## Control of volume per atom in AlNi (CsCl type) by pressure

This study identifies, by calculation, the pressure required for the volume per atom of AlNi (CsCl type) to equal 11.49 Å³ within 0.03 Å³. All runs use r2SCAN as implemented in VASP 6.6.1. The settings considered here are limited to 0, 4, 8 and 12 GPa.

The search begins at 12 GPa, where the value is 11.04 Å³. The present value is too low. Because pressure lowers the volume per atom, the appropriate next setting is 8 GPa, and this yields 11.24 Å³. From a linear estimate through the last two points, the target should lie at roughly 3.0 GPa. At 4 GPa, the closest available setting, we obtain 11.47 Å³. The target is reproduced within the tolerance, and the search terminates at this point.

A chronological summary of all runs discussed above is provided in the table that follows.

```
pressure (GPa)  volume per atom (Å³)
12                             11.04
8                              11.24
4                              11.47
```